We sought the crystal among 10 crystals of space group P-6m2 that contain oxygen whose maximum atomic spin moment is 0.534 μB, within 0.100 μB. The maximum atomic spin moment was calculated for one candidate at a time with PBEsol in GPAW 26.7.0. The density of states near the Fermi level of each candidate is known from earlier calculations and is listed below.

| candidate | DOS within 0.2 eV of the Fermi level (states/eV per atom) |
|---|---|
| Lu2MoN2O2 | 0.30 |
| Ti2Se2O | 0.98 |
| Sc2CoSnO6 | 0.24 |
| BaSrCo2O6 | 0.47 |
| MgCuO2 | 0.45 |
| Ti2Te2O | 0.94 |
| Sc2CrN2O2 | 0.16 |
| MnIn2FeO6 | 0.19 |
| MnZnO2 | 0.16 |
| Y2MoN2O2 | 0.28 |

Earlier results for crystals of space group P-6m2 that contain oxygen show that those with a higher density of states near the Fermi level mostly have a smaller maximum atomic spin moment. This trend guides the choice of candidates.

For the first candidate, Sc2CoSnO6, the maximum atomic spin moment came out as 2.644 μB. With the result above the target, we turned to BaSrCo2O6, whose density of states near the Fermi level of 0.47 states/eV per atom is higher. It yielded 0.791 μB. The last result exceeded the target. We therefore moved to a higher density of states near the Fermi level and calculated Ti2Te2O (0.94 states/eV per atom), obtaining 0.572 μB. It is therefore the crystal that was looked for. The search required three runs.